Finding the pressure that sets the density of K3InCl6 (Fm-3m)

This search looks for the pressure at which the density of K3InCl6 (Fm-3m) comes to 2.3 g/cm³, within 0.1 g/cm³. Each run uses r2SCAN in VASP 6.6.1. Only the values 0, 1.5, 3 and 4.5 GPa can be sampled in the calculations.

The first run, at 4.5 GPa, gives 2.7 g/cm³. The last value was too high. It is known that pressure raises the density. This points to 3 GPa as the next setting. The run gave 2.6 g/cm³. The value moved toward the target but did not reach it. The next run goes further, to 1.5 GPa. It gives 2.5 g/cm³. The last change helped but fell short. At 0 GPa, further along, the result is 2.3 g/cm³. This meets the target of 2.3 g/cm³ within the tolerance. The search ends.